Among 11 crystals of three elements, which one has a bulk modulus of 190.2 GPa, within 7.0 GPa? I find out with CHGNet 0.3.0 calculations in the chgnet package, one crystal at a time. The table below lists the mean nearest-neighbour distance of each candidate, taken from earlier calculations.

| candidate | structure | mean nearest-neighbour distance (Å) |
|---|---|---|
| MnNiSb | half-Heusler | 2.5644 |
| ZrGeO4 | Pmn2_1 | 1.9779 |
| AlIn3N4 | R3m | 2.0715 |
| WMo3O12 | Im-3m | 1.9238 |
| Tl2SnF6 | P-3m1 | 2.2288 |
| LiZnAs | half-Heusler | 2.5884 |
| K2SnF6 | P-3m1 | 2.1818 |
| Ta3VO8 | P2/m | 1.9761 |
| TaW2O8 | Cmmm | 1.9651 |
| MgBe2As2 | P-3m1 | 2.3635 |
| GaInN2 | Pmn2_1 | 2.0120 |

Among crystals of three elements, earlier results show that a larger mean nearest-neighbour distance mostly comes with a lower bulk modulus. So I use the mean nearest-neighbour distance to decide which candidate to try. Starting with LiZnAs, I find 43.7 GPa. I need a higher value, so I go to a crystal with a smaller mean nearest-neighbour distance. For AlIn3N4, with 2.0715 Å, I get 118.3 GPa. This is too low, so I take a crystal with a smaller mean nearest-neighbour distance next: TaW2O8, whose mean nearest-neighbour distance is 1.9651 Å. It gives 236.7 GPa. By a straight line through the two latest results, the target should lie at a mean nearest-neighbour distance near 2.0069 Å. The remaining crystal closest to this is GaInN2 (2.0120 Å). Its result is 135.2 GPa. From a linear estimate through the last two results, I expect the target near a mean nearest-neighbour distance of 1.9866 Å. The closest remaining candidate is ZrGeO4, at 1.9779 Å. It yields 191.4 GPa. It matches the target of 190.2 GPa within the tolerance, so this is the crystal I was looking for.